At which biaxial strain in the (0001) plane does the band gap of Ca3LiMgB3N6 (R-3m) come to 1.917 eV, to within 0.006 eV? This is answered here by LDA calculations using GPAW 26.7.0. Structural relaxation was carried out in advance with r2SCAN. The available settings are restricted to 0, +1.2, +2.4 and +3.6 %.

Starting at 0 %, the calculation yields 1.997 eV.

The first run was made at an extreme of the available settings, and the value obtained was too high. Only the settings on one side therefore remain, and +1.2 % is taken next. It gives 1.961 eV.

The last two runs, joined by a straight line, put the target at roughly +2.7 %. The run is made at +2.4 %, the nearest available setting, and gives 1.919 eV.

The target of 1.917 eV is thus reached within the tolerance, and the search ends here.